Progress on finding a wanted formation energy among crystals that contain gallium

This report follows a search among 8 crystals that contain gallium. The target is a formation energy of −0.60 eV/atom within 0.02 eV/atom, and we calculate each candidate with LDA in CP2K 2026.2. Earlier calculations give the volume per atom for each candidate, as the table lists.

```
candidate           volume per atom (Å³)
GaIn3S4 (I-42m)                     22.5
Ga2GeSb2Te7 (P3m1)                  27.9
NaGaTeSe (R3m)                      29.0
Al3GaSb2As2 (Pm)                    25.1
GaIn3O6 (R3)                        11.7
GaInP2 (P3m1)                       22.3
Ga3InSe2S2 (P3m1)                   23.3
Ga2BSb3 (P3m1)                      24.3
```

The choice follows a trend from earlier results for crystals that contain gallium: where the volume per atom is larger, the formation energy is mostly higher.

Our first calculation, for Al3GaSb2As2, yields a formation energy of −0.29 eV/atom. The result is too high, so we move to a crystal with a smaller volume per atom: GaIn3S4, with 22.5 Å³. It gives −0.59 eV/atom. With this result the crystal matches −0.60 eV/atom, and the search stops after two runs.